**The uniaxial strain along z at which WSi2 (I4/mmm) attains a given volume per atom**

The uniaxial strain along z is sought at which WSi2 (I4/mmm) has a volume per atom of 13.41 Å³, within 0.03 Å³, using calculations with PBE in the unnamed code. Calculations are available only at -2.5, -2, -1.5, -1, -0.5, 0, +0.5, +1, +1.5, +2, +2.5 and +3 %.

Starting at +1 %, the result is 13.81 Å³. Since stretching a crystal usually gives it more volume and the present value is too high, +0.5 % is the natural next setting. It yields 13.74 Å³. Drawn through the last two runs, a straight line meets the target at about −1.86 %. The next run is at −2 %, the nearest setting, and gives 13.40 Å³. This falls within the tolerance, which concludes the search.